Which of 13 crystals of space group I-4m2 has a mean nearest-neighbour distance of 2.548 Å, within 0.030 Å? The candidates are calculated one by one with CHGNet 0.3.0 in the chgnet package.

Prior to the search, the mean atomic mass of each candidate is known. These values are given below.

<table>
<tr><th>candidate</th><th>mean atomic mass (u)</th></tr>
<tr><td>BaFeCoAs2</td><td>80</td></tr>
<tr><td>CaCoNiP2</td><td>44</td></tr>
<tr><td>MnFeNi2</td><td>57</td></tr>
<tr><td>Ga2GeTe4</td><td>103</td></tr>
<tr><td>AlGa2N3</td><td>35</td></tr>
<tr><td>HfTiO4</td><td>48</td></tr>
<tr><td>HfCdAs2O8</td><td>47</td></tr>
<tr><td>Zn2CdSeS2</td><td>64</td></tr>
<tr><td>TiNbO4</td><td>34</td></tr>
<tr><td>AlGa2As3</td><td>65</td></tr>
<tr><td>GeSb2Te4</td><td>118</td></tr>
<tr><td>HfGeO4</td><td>53</td></tr>
<tr><td>Sr4MgHf3O10</td><td>59</td></tr>
</table>

Within crystals of space group I-4m2, earlier results show a larger mean nearest-neighbour distance mostly accompanying a higher mean atomic mass, which guides the selection.

The search begins with HfTiO4, which gives 2.000 Å.

As the value falls short of the target, the next candidate is chosen with a higher mean atomic mass. This is BaFeCoAs2 (80 u), which yields 2.548 Å.

This identifies the crystal sought, after two runs.